**Finding the thickness of a film with (001) faces that gives TaFeP (Pnma) the wanted mean nearest-neighbour distance**

The question for TaFeP (Pnma) is at which thickness of a film with (001) faces its mean nearest-neighbour distance reaches 2.3367 Å, within 0.0010 Å. I am answering it with PET-MAD-S 1.6 calculations in UPET 0.3.1. I can only run calculations at the following settings: 3.4, 6.9, 10.3 and 13.7 Å.

I started at 6.9 Å, which gives 2.3316 Å. The result lies below the target. To find out which way to go, I added a run at 13.7 Å, with a result of 2.3397 Å.

Between 6.9 Å and 13.7 Å the value must pass the target, so I calculated at 10.3 Å next and got 2.3368 Å. With 2.3368 Å at 10.3 Å, the target of 2.3367 Å is met. In all I made three runs.